# Finding the pressure at which MgAg2 (Cmcm) reaches a given volume per atom

Consider MgAg2 (Cmcm). Calculations with PBEsol in GPAW 26.7.0 are used to find the pressure at which its volume per atom equals 16.5 Å³, to within 0.1 Å³. Only the settings 0, 4, 8 and 12 GPa are open to calculation, so the search proceeds over this list alone.

At 0 GPa, the starting point, the result is 17.2 Å³. So far the value is too high. Since pressure lowers the volume per atom, the next setting should lie on the side that corrects this, and we therefore try 4 GPa, which gives 16.5 Å³. The result lies within the tolerance, and the search for 16.5 Å³ is complete after two runs.